### Finding the biaxial strain in the (0001) plane at which As (R-3m) reaches the wanted minimum optical phonon frequency

Using rev-vdW-DF2 in VASP 6.6.1, we search for the biaxial strain in the (0001) plane at which the minimum optical phonon frequency of As (R-3m) equals 192.3 cm⁻¹ within 2.0 cm⁻¹. At present, runs can be done only at -2.4, -1.2, 0, +1.2 and +2.4 %.

Starting at 0 % gives 170.5 cm⁻¹. This is too low, and one run does not show which way to go, so a second run follows at -2.4 %. It gives 191.6 cm⁻¹. This is within tolerance of the target, so the search ends.